# Screening crystals of three elements for maximum zone-centre phonon frequency without LO shift

This section identifies which of 10 crystals of three elements has a maximum zone-centre phonon frequency without LO shift of 213 cm⁻¹, within 20 cm⁻¹. The maximum zone-centre phonon frequency without LO shift is calculated for one candidate at a time with MACE-MPA-0 in MACE 0.3.16. From earlier calculations, the candidates have the following values of mean nearest-neighbour distance.

| candidate | mean nearest-neighbour distance (Å) |
|---|---|
| Pd5Si3Ge2 (C2/m) | 2.4626 |
| GePb2C (Pmn2_1) | 2.4120 |
| MnSbO3 (R3m) | 2.0115 |
| Ca2GeO4 (Pbam) | 2.0564 |
| Ti2Nb3N5 (R-3m) | 2.1560 |
| Ta3W2N5 (Amm2) | 2.1904 |
| HfPtGe (half-Heusler) | 2.6709 |
| Zn3PbS4 (R3m) | 2.4153 |
| VGaO4 (Cmmm) | 1.9095 |
| Ni2AuPb (Heusler) | 2.7351 |

Among crystals of three elements, a larger mean nearest-neighbour distance has in earlier results mostly gone together with a lower maximum zone-centre phonon frequency without LO shift, and the selection follows this relation. Calculated first, GePb2C has a maximum zone-centre phonon frequency without LO shift of 398 cm⁻¹. As the result exceeds the target, the next candidate has a larger mean nearest-neighbour distance. This is Ni2AuPb, at 2.7351 Å, which gives 136 cm⁻¹. A linear estimate from the last two results puts the target near a mean nearest-neighbour distance of 2.6401 Å. The nearest remaining candidate is HfPtGe, at 2.6709 Å, which yields 170 cm⁻¹. A result below the target calls for a crystal with a smaller mean nearest-neighbour distance. The next candidate, Pd5Si3Ge2 (2.4626 Å), gives 352 cm⁻¹. The search ended without a match. The results so far and the rule that guided the search place the wanted crystal at a mean nearest-neighbour distance between 2.4626 Å and 2.6709 Å, but none of the untried candidates lies in that range. The closest result was that of HfPtGe, at 170 cm⁻¹.